Among 13 crystals of space group Cmmm that contain oxygen, I am looking for one with a minimum direct gap of 2.112 eV, within 0.090 eV. I calculate the minimum direct gap one candidate at a time with PBEsol in Quantum ESPRESSO.

For each candidate, the formation energy from earlier calculations is listed below.

| candidate | formation energy (eV/atom) |
|---|---|
| BaSr2Ti3O9 | -3.26 |
| ScAsO4 | -2.19 |
| TiSiO4 | -2.92 |
| NbAsO4 | -1.92 |
| HfTiO4 | -3.34 |
| Sr3Ti2SnO9 | -2.94 |
| ZrHf2SiO8 | -3.27 |
| Hf3SiO8 | -3.31 |
| TiSi3O8 | -2.82 |
| ZrSiGe2O8 | -2.34 |
| HfSiGe2O8 | -2.38 |
| VInO4 | -1.95 |
| SrZr2PbO6 | -2.94 |

Earlier results for crystals of space group Cmmm that contain oxygen indicate that the minimum direct gap tends to be smaller when the formation energy is higher, so I chose candidates with this in mind.

Starting with ScAsO4, I get 0.728 eV for the minimum direct gap.

The value is too low. So the next pick is SrZr2PbO6, whose formation energy is lower, at -2.94 eV/atom. It gives 3.096 eV.

The value is above the target. I therefore chose ZrSiGe2O8, with its higher formation energy of -2.34 eV/atom, and got 2.171 eV.

I therefore ended the search here, since this is the crystal I set out to find.